This search concerns BSb (single layer). We want the biaxial strain in its plane at which its ionisation energy is 4.50 eV, within 0.01 eV. All runs use PBE in the unnamed code. Only the settings 0, +1.2, +2.4 and +3.6 % can be used for the runs.

The search starts at +3.6 %, with a result of 4.66 eV. The first setting was at the edge of the range. Its result is too high. The remaining settings all lie on one side of it. Next comes +2.4 %, which gives 4.61 eV. A straight line through the last two runs reaches the target at about -0.2 %. The nearest available setting is 0 %. It gives 4.50 eV. We are close enough to 4.50 eV now, so we stop. In total we made three runs.